The goal was to find, among 10 films that contain phosphorus, a crystal with a surface energy of 1.746 J/m², give or take 0.050 J/m². Candidates were calculated one by one with PBEsol in VASP. The mean nearest-neighbour distance of the candidates had been calculated before, and the values appear in the table below.

```
candidate,crystal structure,film,mean nearest-neighbour distance (Å)
CaNiAgP2(100),I-4m2,8.1 Å,2.380
Ga3AsP2(010),Imm2,17.5 Å,2.360
In5SbP4(11-20),R3m,4.2 Å,2.517
AlGaSbP(11-20),R3m,6.1 Å,2.420
CoP(001),Pnma,13.7 Å,2.176
Ga2InAsP2(010),Cm,6.0 Å,2.387
AlIn2SbP2(11-20),P-3m1,3.8 Å,2.493
Al2Ga3P5(11-20),R3m,7.7 Å,2.332
OsP2(010),Pnnm,11.8 Å,2.251
AlGa2P3(100),C2,11.6 Å,2.339
```

Previous calculations on films that contain phosphorus had shown a tendency for the surface energy to be lower when the mean nearest-neighbour distance was larger. That tendency guided which candidate came next.

The calculation for Al2Ga3P5(11-20), the first candidate, gave 0.911 J/m². The result fell short, so a crystal with a smaller mean nearest-neighbour distance came next. CoP(001), at 2.176 Å, gave 1.780 J/m². CoP(001) gave 1.780 J/m², close enough to 1.746 J/m². In all, two runs were needed.